Searching crystals of space group P-6m2 that contain chlorine for a given lattice parameter c

Here the aim is to find, among 10 crystals of space group P-6m2 that contain chlorine, one with a lattice parameter c of 10.489 Å, within 0.100 Å. The calculations use MS2 in GPAW and cover one candidate at a time. The mean atomic mass is already known for all candidates. It is given in the table below.

\begin{tabular}{lr}
\hline
candidate & mean atomic mass (u) \\
\hline
Be2InN2Cl & 32.7 \\
Li3BrCl2 & 28.6 \\
LuBe2N2Cl & 42.7 \\
Ba2TlPCl2 & 96.8 \\
Be2GaN2Cl & 25.2 \\
Ag3BrCl2 & 79.1 \\
LaBe2N2Cl & 36.7 \\
YBe2N2Cl & 28.4 \\
K3BrCl2 & 44.7 \\
Na3BrCl2 & 36.6 \\
\hline
\end{tabular}

Among crystals of space group P-6m2 that contain chlorine, the mean atomic mass and the lattice parameter c mostly rise together. So a higher mean atomic mass points to a larger lattice parameter c. This guides the next choice.

Li3BrCl2 is the first candidate. Its lattice parameter c is 9.472 Å. This lies below the target. A crystal with a higher mean atomic mass is tried next: K3BrCl2, at 44.7 u. The result is 11.786 Å. On a straight line through the last two points, the target lies at a mean atomic mass of about 35.7 u. Na3BrCl2, with 36.6 u, is nearest among those left. Its result is 10.489 Å. The value is close enough to 10.489 Å. This crystal is therefore the answer.